The task is to find the biaxial strain in the (0001) plane at which NbVCN (R3m) has a Fermi velocity of 4.685 ×10⁵ m/s, within 0.010 ×10⁵ m/s. For this, calculations are made with PBE in VASP 6.6.1. The choice of settings is limited, since a run can be set up only at -2.4, -1.6, -0.8 and 0 %.

To begin with, a calculation is made at -1.6 %. It gives 4.625 ×10⁵ m/s. Since the value is too low and the right direction is not yet known, a second run is made at -0.8 %. This gives 4.542 ×10⁵ m/s. A linear estimate from the last two runs puts the target at about -2.18 %. Since the nearest setting that can be used is -2.4 %, the next run is made there. It gives 4.682 ×10⁵ m/s. The target is reached at -2.4 % with 4.682 ×10⁵ m/s, and no further runs are needed.

All runs described above are listed in the table below, in the order in which they were made.

| strain (%) | mean Fermi velocity (×10⁵ m/s) |
|---|---|
| -1.6 | 4.625 |
| -0.8 | 4.542 |
| -2.4 | 4.682 |